For NaAlO2 (R-3m), the question is which biaxial strain in the (0001) plane gives a minimum direct gap of 6.714 eV within 0.030 eV. Each run is an HSE06@PBE calculation in GPAW 26.7.0. Structures used here come from an earlier relaxation with PBE. Calculations are available only at -2.4, -1.2, 0, +1.2 and +2.4 %.

The first run, at 0 %, gives 6.460 eV. Since the result falls short of the target and a single run cannot show the direction, -1.2 % is tried next. The result is 6.597 eV. Drawing a straight line through the last two runs puts the target near -2.2 %. The closest available setting is -2.4 %, which gives 6.716 eV. The result lies within the tolerance, and the search stops here.